Which of 9 crystals of space group P6/mmm has a density of 8.07 g/cm³, within 0.30 g/cm³? We calculate the density for one candidate at a time with r2SCAN in VASP.

The candidates and their known mean atomic mass are as follows.

```
candidate  mean atomic mass (u)
IrPb                      199.7
ZrNb3B8                    38.0
RhPb                      155.1
MgBi2                     147.4
Sr2PtGe3                   98.0
ScP2                       35.6
CoCu2Ag                    73.5
Ca2PtGe3                   82.2
Ba2PtGe3                  114.6
```

Earlier results for crystals of space group P6/mmm show that those with a higher mean atomic mass mostly have a higher density, which helps guide the choice here.

1. The first candidate is ScP2, with a density of 3.55 g/cm³.
2. The last result is too low, which points to a crystal with a higher mean atomic mass. For Sr2PtGe3, with 98.0 u, we get 4.80 g/cm³.
3. The value falls short, so we move to MgBi2, with a higher mean atomic mass of 147.4 u, and obtain 8.18 g/cm³.

This crystal fits the target of 8.07 g/cm³, which ends the search.